# Target minimum direct gap for GaInP2 (P3m1) and the biaxial strain in the (0001) plane that yields it

This entry searches for the biaxial strain in the (0001) plane at which GaInP2 (P3m1) has a minimum direct gap of 1.003 eV, within 0.010 eV. All runs use r2SCAN+D3(BJ) in GPAW. The crystal structures come from an earlier relaxation with PBEsol. Runs are available only at -1.6, -0.8, 0, +0.8 and +1.6 %.

First run: +1.6 %, giving 0.926 eV.

The first run used the setting at the end of the range, and its value was too low. Only settings on one side remain. The next run uses +0.8 % and gives 1.009 eV. This meets the target of 1.003 eV. No further runs.